Finding a target formation energy among crystals that contain sulfur

Out of 8 crystals that contain sulfur, we look for a crystal whose formation energy comes to -0.49 eV/atom, allowing 0.01 eV/atom. Its formation energy is computed candidate by candidate with PET-OMat-S+D3(BJ) in UPET 0.3.1. Each candidate's mean atomic mass, known beforehand, appears in the table that follows.

```json
[
  {"candidate": "AgGaS2 (I-42d)", "mean atomic mass (u)": 60.43},
  {"candidate": "Zn4Te2SeS (Pm)", "mean atomic mass (u)": 78.47},
  {"candidate": "HgPb3SeS3 (Pm)", "mean atomic mass (u)": 124.67},
  {"candidate": "Ga8Te2SeS5 (P3m1)", "mean atomic mass (u)": 65.77},
  {"candidate": "MoTeS (P6_3mc)", "mean atomic mass (u)": 85.20},
  {"candidate": "Cd5PbTeSe3S2 (Cm)", "mean atomic mass (u)": 99.82},
  {"candidate": "K8SeS3 (Pm-3m)", "mean atomic mass (u)": 40.66},
  {"candidate": "Bi2Sb2Te3SeS2 (Cm)", "mean atomic mass (u)": 118.74}
]
```

Among crystals that contain sulfur, a higher mean atomic mass has mostly gone together with a higher formation energy in earlier results, and the search uses this to decide which candidate to try.

We start with MoTeS, for which the calculation gives -0.61 eV/atom. The result falls short of the target. We therefore choose Bi2Sb2Te3SeS2, with its higher mean atomic mass of 118.74 u, and the calculation gives -0.24 eV/atom. Drawing a straight line through the two latest results, we expect the target near a mean atomic mass of 96.08 u. The closest remaining candidate is Cd5PbTeSe3S2 (99.82 u), which yields -0.49 eV/atom. With that, the search is over, since this crystal matches the target within the tolerance after three runs.